Biaxial strain in the (100) plane needed to reach a target density in Ba4ZrTiSn2O12 (I4/mmm)

For Ba4ZrTiSn2O12 (I4/mmm), the question is which biaxial strain in the (100) plane gives a density of 6.957 g/cm³, within 0.010 g/cm³. Calculations with PET-OMAD-S+D3(BJ), run in UPET, are used to answer it. Keep in mind that runs exist only for -1, 0, +1 and +2 %, so the answer must be one of these settings.

The search starts at +2 %, and the value there is 6.681 g/cm³. Because stretching a crystal usually lowers its density, a result that is too low tells us which side to search on. The next run uses 0 % and gives 6.864 g/cm³.

Drawing a straight line through the last two points gives about −1.0 % for the target. The nearest setting we can use is −1 %. It gives 6.957 g/cm³. This meets the target within the tolerance, and the search stops after three runs.